**The mean nearest-neighbour distance of crystals of space group R-3m and the selection of a candidate**

The question was which of 14 crystals of space group R-3m had a mean nearest-neighbour distance of 2.886 Å, within 0.040 Å. The mean nearest-neighbour distance was calculated with PET-MAD-S 1.6 in UPET, one candidate at a time. Already known for all candidates was the mean atomic mass, as shown in the following table.

```
candidate  mean atomic mass (u)
Zr5Al2C3                  54.61
Ni3IrSi8                  49.41
LaCuO2                    58.61
TiVGe2                    61.02
CdSn2As2                  99.93
Sr3V2O8                   37.90
Ga2SbBr                   85.28
ZnAl                      46.18
AlHgO2                    64.89
CdPb3Se4                 131.24
InAuN2                    84.95
KSn2As2                   85.27
NaTlF4                    50.56
Zr2Hf3N5                  78.80
```

For crystals of space group R-3m, earlier work had found that the mean nearest-neighbour distance tended to be larger when the mean atomic mass was higher. This served as a guide in choosing candidates.

The search began with TiVGe2, which gave 2.510 Å. Since the result was too low, the search moved to Ga2SbBr, a crystal with a higher mean atomic mass of 85.28 u. Its value was 2.881 Å. This result met the target of 2.886 Å within the tolerance, so the crystal sought had been identified after two runs.